**Search over the thickness of a film with (110) faces for a target minimum direct gap of MgSe (zinc blende)**

I wanted to know at which thickness of a film with (110) faces the minimum direct gap of MgSe (zinc blende) would come to 3.51 eV, within 0.02 eV. This was worked out with r2SCAN calculations in GPAW. The only settings at which runs could be carried out were 4.2, 8.4, 12.6 and 16.8 Å.

A first run was made at 4.2 Å. It gave 3.79 eV. Since the first run had been at the end of the available settings and its value was too high, the remaining candidates all lay on one side. Running 12.6 Å next gave 3.43 eV. The results at 4.2 Å and 12.6 Å were on either side of the target, so a run was made at 8.4 Å in between. It gave 3.50 eV. At 8.4 Å the value was 3.50 eV, which met the target. The search took three runs.

The runs were recorded in the table below in the same order as they were made.

| thickness (Å) | minimum direct gap (eV) |
|---|---|
| 4.2 | 3.79 |
| 12.6 | 3.43 |
| 8.4 | 3.50 |